### Identifying crystals of space group I-4m2 with a target formation energy

Among 10 crystals of space group I-4m2, we seek one with a formation energy of -3.0375 eV/atom to within 0.1000 eV/atom, calculating the formation energy with PBE in VASP for one candidate at a time. Earlier calculations provide the mean nearest-neighbour distance for every candidate, as summarised in the following table.

```
candidate  mean nearest-neighbour distance (Å)
AlGa2SbP2                                2.454
CaFeCoAs2                                2.481
SrZnPdSn2                                2.886
Hg5TeS4                                  2.636
Na5SrCaP3                                3.030
YTaO4                                    2.028
LuTaO4                                   2.019
HfNbO4                                   2.054
KFeNiAs2                                 2.548
AlGa2As3                                 2.485
```

For crystals of space group I-4m2, earlier data suggest that the formation energy is mostly higher where the mean nearest-neighbour distance is larger, which is used to direct the search.

The search starts with Hg5TeS4, yielding -0.1149 eV/atom.

Since the result lies above the target, the next candidate should have a smaller mean nearest-neighbour distance. The choice is LuTaO4 (2.019 Å), giving -3.2707 eV/atom.

A linear estimate based on the two latest results gives a mean nearest-neighbour distance of about 2.065 Å. The closest remaining crystal, HfNbO4 (2.054 Å), yields -2.9846 eV/atom.

The result agrees with -3.0375 eV/atom within the tolerance, so this crystal is the one sought.